Calculations with r2SCAN in VASP 6.6.1 are used to find the biaxial strain in the (001) plane that gives NbW3C2N2 (Pmm2) a mean nearest-neighbour distance of 2.1710 Å, with a tolerance of 0.0020 Å. Runs are available at -2, -1, 0, +1 and +2 % and at no intermediate or further settings.

A first run at 0 % results in 2.1804 Å.

Because stretching a crystal usually moves its atoms apart, a value that is too high indicates which side to search. The next setting was -1 %, and the result was 2.1721 Å.

Since this is close enough to 2.1710 Å, the search is complete.